Among 11 crystals that contain magnesium, one with a refractive index of 2.410, within 0.030, is sought. The refractive index is calculated for one candidate after another with r2SCAN+D3(BJ)-ATM in the unnamed plane-wave code. Earlier calculations give the following values of the minimum direct gap for the candidates.

\begin{tabular}{lr}
\hline
candidate & minimum direct gap (eV) \\
\hline
MgS (P6\_3mc) & 4.2 \\
MgZn3S4 (P3m1) & 2.9 \\
CsMgF3 (cubic perovskite) & 8.1 \\
MgGeN2 (I-42d) & 3.2 \\
MgZnO2 (R3m) & 2.2 \\
MgGeO3 (Cmcm) & 3.8 \\
MgZn3O4 (P3m1) & 1.7 \\
NaMgF3 (cubic perovskite) & 7.6 \\
MgCdSn2P4 (I-4) & 1.4 \\
MgS (wurtzite) & 4.2 \\
MgZn3Se4 (P3m1) & 2.1 \\
\hline
\end{tabular}

The choice is guided by earlier results for crystals that contain magnesium, in which those with a larger minimum direct gap mostly have a lower refractive index.

The first candidate is MgZn3S4, for which a refractive index of 2.229 is obtained. The value lies below the target. The next candidate, MgZn3Se4, has a smaller minimum direct gap (2.1 eV) and yields 2.403. The target is met by this crystal, so no further candidates are examined.